The minimum direct gap of SnSeS (Imma) should reach 0.508 eV within 0.030 eV. The thickness of a film with (110) faces is varied to find the point. Method: PBEsol, program: VASP. Calculations can be done for 5.3, 8, 10.6 and 13.3 Å and for no other settings.

First setting 13.3 Å. The value comes out as 0.424 eV. An extreme setting was used for the first run. The value it gave was too low. The search can only move one way from there. 8 Å came next. It gave 0.684 eV.

The results at 8 Å and 13.3 Å lie on either side of the target. 10.6 Å sits between them and gives 0.514 eV. This is within the tolerance. The search ends here.